**Pressure required for a given mean nearest-neighbour distance of ZrHfPb2O6 (R3m)**

For ZrHfPb2O6 (R3m), the pressure was sought at which the mean nearest-neighbour distance equals 2.1244 Å to within 0.0006 Å, using VASP 6.6.1 with PBE. The runs are restricted to the settings 0, 1.5, 3 and 6 GPa.

The first run, at 0 GPa, gave 2.1262 Å.

It is known that pressure usually brings the atoms closer together. Because the current value is too high, 1.5 GPa was chosen next, and it yielded 2.1233 Å. Between 0 GPa and 1.5 GPa, two adjacent settings, the target of 2.1244 Å is crossed, but neither result is close enough to it. The nearest value is 2.1233 Å, for 1.5 GPa. By linear interpolation, the target would be reached at about 0.9 GPa.